Which of 14 crystals that contain zinc has a volume per atom of 20.1 Å³, within 0.5 Å³? Candidates are calculated one at a time with SevenNet-0 in SevenNet 0.13.0.

The mean atomic mass of each candidate is already known:

| candidate | structure | mean atomic mass (u) |
|---|---|---|
| Zn4CuO5 | I-4m2 | 41 |
| CaZn2 | P6/mmm | 57 |
| KMg3ZnAsO3 | Amm2 | 33 |
| CaZnSi2O6 | C2/c | 26 |
| ZnPdO2 | Pmna | 51 |
| MgZn6CdO8 | Pm | 41 |
| ZnIn2SiO6 | P4/mmm | 42 |
| ZnCd5O6 | P-3m1 | 60 |
| Zn2Al3InO8 | Cm | 32 |
| Zn4Cu4AsP3 | P-43m | 57 |
| Zn3Al2Ge3N8 | Cmm2 | 36 |
| ZnGeO3 | R-3 | 37 |
| Zn3Cd6HgTe8Se2 | C2 | 112 |
| EuZnAlP2 | P2_1/m | 61 |

The choice is guided by earlier results for crystals that contain zinc: a higher mean atomic mass there mostly comes with a larger volume per atom.

Zn3Al2Ge3N8 comes first and gives 11.7 Å³. Since the value is too low, the next candidate is EuZnAlP2, whose mean atomic mass is higher (61 u). Result: 20.3 Å³. This crystal is the match, found after two runs.